## Mean nearest-neighbour distance of BN (zinc blende) as a function of share of B replaced by Al

We look for the share of B replaced by Al at which BN (zinc blende) has a mean nearest-neighbour distance of 1.67 Å, within 0.02 Å. The runs use LDA in Quantum ESPRESSO. Only the following settings are available for calculation: 0, 25, 50, 75 and 100 %.

The first run, at 75 %, gives 1.72 Å. The value is too high, and the direction is not yet known. A second run at 50 % gives 1.68 Å. The result lies within the tolerance, and the search stops here, after two runs.